Target: a lattice parameter c of 14.906 Å for ScAl4BN6 (P3m1), within 0.006 Å. Calculations with PBEsol in VASP search over pressure. Available settings for runs: 0, 1.5, 3 and 4.5 GPa, and none in between.

Run one: 0 GPa, with 14.986 Å. Because pressure usually shortens the lattice parameters, a value that is too high points to 1.5 GPa. That setting gives 14.954 Å.

Going further in the same direction, to 3 GPa, gives 14.923 Å. The last two runs, joined by a straight line, point to about 3.8 GPa. 4.5 GPa is the closest available and gives 14.893 Å. Between the neighbouring settings 3 GPa and 4.5 GPa the result passes 14.906 Å, yet neither result is within tolerance. Closest: 4.5 GPa, with 14.893 Å. Interpolating linearly gives about 3.8 GPa.